Dependence of the volume per atom of Ba2TiSnO6 (P4/mmm) on strain along [001] under uniaxial stress

The strain along [001] under uniaxial stress at which Ba2TiSnO6 (P4/mmm) has a volume per atom of 13.81 Å³ (tolerance 0.02 Å³) is determined from a series of SevenNet-0 calculations with SevenNet. Calculations are available only at -2.4, -1.2, 0, +1.2 and +2.4 %.

The first run, at 0 %, gives 13.89 Å³. The result is too high. The next setting, -1.2 %, was taken on the side indicated by the fact that stretching a crystal usually gives it more volume. It gave 13.81 Å³. This satisfies the tolerance for the target value 13.81 Å³, and the search ends after two runs.